Crystals of space group C2/m: selection by band gap

Task: find which of 11 crystals of space group C2/m has a band gap of 6.84 eV, within 0.20 eV. Band gap calculated one candidate at a time with PBE0@PBE in GPAW 26.7.0. Crystal structures were relaxed with r2SCAN before these calculations.

Listed below: candidates and mean atomic mass (known beforehand).

```
candidate	mean atomic mass (u)
K2MoO4	34
CdPb3Se4	131
Mg3SnPb2Se6	90
PbSbS2Br	95
Ca2TaBiO6	57
Cd4PbS5	82
In2O3	56
HfMoN2O2	56
Hf2SiGeO8	49
La2LuAlO6	58
KAu3S2	116
```

For crystals of space group C2/m, earlier results give a trend: where the mean atomic mass is higher, the band gap is mostly smaller. The choice of candidates follows this.

KAu3S2 first. Result 2.74 eV.

This is too low, so the next candidate has a lower mean atomic mass: Hf2SiGeO8, with 49 u. It gives 4.21 eV.

Below target, so lower mean atomic mass next: K2MoO4, mean atomic mass 34 u, gives 6.87 eV.

This is the crystal sought. Search closed.